Which biaxial strain in the (0001) plane gives SnS2 (CdI2 type) a mean nearest-neighbour distance of 2.625 Å within 0.002 Å? Runs with PBE+D3 in SIESTA 5.4.2 answer this. Of all settings, only -1.6, -0.8, 0, +0.8 and +1.6 % can be used for runs.

First run at 0 % gives 2.617 Å. It is known that stretching a crystal usually moves its atoms apart. With the value too low, this favours +0.8 %, which gives 2.626 Å. The search is complete after two runs, as this result lies within tolerance.